**Control of the band gap of SrZrTiPbO6 (F-43m) by biaxial strain in the (001) plane**

The question was at which biaxial strain in the (001) plane the band gap of SrZrTiPbO6 (F-43m) comes to 2.30 eV, within 0.01 eV. We answered it with PBE calculations in VASP 6.6.1. The calculations are limited to 0, +1.2, +2.4 and +3.6 %.

The starting point was 0 %, which gave 2.46 eV. Starting at the limit of the range, the first run gave too high a value. The remaining settings all lie on one side of it. Of these, +2.4 % comes next. Its run gives 2.30 eV. This lies within the tolerance of the target value. No further runs are needed.